# A target band gap among crystals that contain indium

Target: a band gap of 1.468 eV, within 0.200 eV, among 13 crystals that contain indium. Candidates are computed in turn with mBJ in VASP 6.6.1. Structures come from an earlier relaxation with PBEsol. Known mean atomic mass of the candidates:

| candidate | mean atomic mass (u) |
|---|---|
| KInH2Se2 (Pm) | 52.31 |
| Sc3InN4 (R-3m) | 38.21 |
| ScAl2InN4 (P2/m) | 33.72 |
| ScInN2 (P-4m2) | 46.95 |
| Al5InN6 (C2/m) | 27.81 |
| In4Te2SeS (Fmm2) | 103.19 |
| YAlIn2N4 (P3m1) | 50.19 |
| Zn2AlIn3O8 (R-3m) | 45.01 |
| CaAlInO4 (R3m) | 35.13 |
| In2BAsP2 (Imm2) | 62.89 |
| AlIn2N3 (P-3m1) | 49.77 |
| ScAl2In3N6 (P3m1) | 43.95 |
| AlIn2N3 (Cm) | 49.77 |

The choice is guided by earlier results for crystals that contain indium: a higher mean atomic mass has mostly come with a smaller band gap. First candidate: KInH2Se2, with a band gap of 0.357 eV. The result is too low. Next comes Sc3InN4, whose mean atomic mass is lower (38.21 u). It gives 1.622 eV. Sc3InN4 gives 1.622 eV and meets the target, after two runs.